A crystal with a specified work function from among films with (100) faces

Calculations with VASP at the LDA level were carried out candidate by candidate to find which of 8 films with (100) faces has a work function of 4.6 eV within 0.1 eV. From earlier calculations, the mean nearest-neighbour distance is available for all candidates. These values are listed below.

```
candidate        crystal structure                     film  mean nearest-neighbour distance (Å)
W3Mo2(100)                    C2/m                    6.4 Å                                 2.59
Ca2CuCl2O2(100)             I4/mmm                    7.6 Å                                 2.24
VO2(100)                  P4_2/mnm                    9.1 Å                                 1.82
Ni5Pd2(100)                   C2/m                    4.2 Å                                 2.37
Cu2IN(100)                   I-4m2                    7.1 Å                                 1.99
CaMg2Sn3(100)                    –  11 Å, Ca at the surface                                 2.92
CoRh(100)                     Pmmn                    5.2 Å                                 2.40
NiRhRu2(100)                     –   8 Å, Rh at the surface                                 2.52
```

For films with (100) faces, earlier results indicate that the work function is mostly smaller where the mean nearest-neighbour distance is larger. We use this to guide the choice.

A first calculation for Ca2CuCl2O2(100) gives 5.3 eV. As the result is too high, NiRhRu2(100) was taken next because of its larger mean nearest-neighbour distance, 2.52 Å, and it gives 5.6 eV. Contrary to the rule of thumb, the result for NiRhRu2(100) moved away from the target, which shows that the mean nearest-neighbour distance alone does not determine the outcome. Being too high, this led us to a candidate with a larger mean nearest-neighbour distance, namely CaMg2Sn3(100) (2.92 Å), for which the calculation gives 2.9 eV. A linear estimate from the last two results places the target near a mean nearest-neighbour distance of 2.67 Å. The closest remaining candidate is W3Mo2(100), with 2.59 Å. It gives 4.6 eV. This matches the target of 4.6 eV within the tolerance, so this crystal is the one in question.